Selecting one of the crystals of space group I4mm by its formation energy

A crystal with a formation energy of -2.0969 eV/atom, within 0.0800 eV/atom, is sought among 14 crystals of space group I4mm. One candidate at a time is calculated with PBE in CP2K 2026.2.

The mean atomic mass is available for all candidates and appears in the following table.

```
candidate   mean atomic mass (u)
LaNi2GeSn                   89.5
YAlInAs3                    75.9
TiTaNbC3                    59.6
MgTi2PbO6                   42.3
SrCaRuO4                    41.8
Al3NiRu                     48.1
BaCdPbO4                    74.4
Ca3TaBiO7                   51.8
Al3NiW                      64.7
YAlInSb3                    99.3
HfPdBi                     164.6
CaIrSi3                     63.3
LaAl3Ag                     65.5
ZrHf2Nb2N5                  70.4
```

For crystals of space group I4mm, earlier results link the mean atomic mass to the formation energy. Those with a higher mean atomic mass mostly have a higher formation energy. The search makes use of this trend.

The search starts with LaAl3Ag, which gives -0.4313 eV/atom. The value lies above the target. The next choice is SrCaRuO4, with a lower mean atomic mass of 41.8 u. It gives -2.0762 eV/atom. This crystal is the one that was sought. Its value matches the target of -2.0969 eV/atom within the tolerance.